## Finding the share of Si replaced by Ge that gives SiO2 (P6_3/mmc) a chosen volume per atom

Target: a volume per atom of 20.48 Å³ for SiO2 (P6_3/mmc), within 0.20 Å³. The setting to vary is the share of Si replaced by Ge. All runs use PBEsol in the unnamed plane-wave code. Settings are fixed in advance. They are 0, 25, 50, 75 and 100 %, and runs are possible at these only.

First run: at 0 %, the value is 17.09 Å³.

The first run used the setting at one end of the range. Its value was too low. Only settings on one side remain. The next run uses 50 %. It gives 18.91 Å³.

A straight line through the last two runs reaches the target at about 93 %. The nearest available setting is 100 %. It gives 20.92 Å³.

The runs at 50 % and 100 % lie on either side of the target. The setting 75 % lies between them. There the value is 19.89 Å³.

The target, 20.48 Å³, sits between two neighbouring settings. These are 75 % and 100 %. Each result is outside the tolerance. 100 % gives the nearer value, 20.92 Å³. Interpolating between them gives roughly 89 %.